Problem: find the strain along [001] under uniaxial stress for which the minimum direct gap of Si3SnO8 (P2/m) is 4.91 eV, within 0.01 eV. Method: calculations with HSE06@PBE, carried out in GPAW. All crystal structures had first been relaxed with PBEsol, and the calculations start from these. Calculations can only be carried out at the following settings: -1.5, -0.75, 0, +0.75 and +1.5 %.

At 0 %, the first calculation gives 4.99 eV. Since the result is too high and one point alone does not give a direction, a second run follows at -1.5 %. The result is 5.09 eV. From a straight line through the two latest points, the target should be near +1.20 %. At +1.5 %, the nearest possible setting, we get 4.91 eV. No more runs are needed, since this result is within the tolerance of the target.